The question is which of 11 crystals of space group I4/mmm that contain sulfur has a Young's modulus of 65.2 GPa, within 1.0 GPa. I calculated the Young's modulus with PET-MAD-S 1.6 in UPET, one candidate at a time. For each candidate, the formation energy is already available from earlier calculations:

```
candidate   formation energy (eV/atom)
Hg5Te4S                        −0.0515
Mg5Te4S                        −1.0903
Pb8Te4Se3S                     −0.5589
Sn3Te2S                        −0.2837
Pb5Te4S                        −0.5273
Sn5Te4S                        −0.2788
Pb3Te2S                        −0.5365
Sr3Sc2S6                       −2.2798
Ta2S5                          −0.6218
Cd4PbS5                        −0.7074
Mg4PbS5                        −1.4053
```

For crystals of space group I4/mmm that contain sulfur, earlier results suggest that those with a higher formation energy mostly have a lower Young's modulus. That helps narrow down which candidate to try.

The first calculation is for Sn3Te2S. It gives 51.6 GPa. Too low. Moving to a lower formation energy, the next candidate is Cd4PbS5 (−0.7074 eV/atom), which gives 85.2 GPa. Going by a straight line through the last two results, the target sits at roughly −0.4552 eV/atom in formation energy. Next is Pb5Te4S (−0.5273 eV/atom), the closest match left, at 52.1 GPa. A straight-line fit to the last two points suggests a formation energy of about −0.5986 eV/atom. That makes Ta2S5 (−0.6218 eV/atom) the best remaining pick, and it comes out at 60.9 GPa. After four runs, I have to report that the search came up empty. The results and the search rule both point to a formation energy somewhere between −0.7074 eV/atom and −0.6218 eV/atom, and there's no untried candidate in that interval. Ta2S5's value of 60.9 GPa was the nearest we got.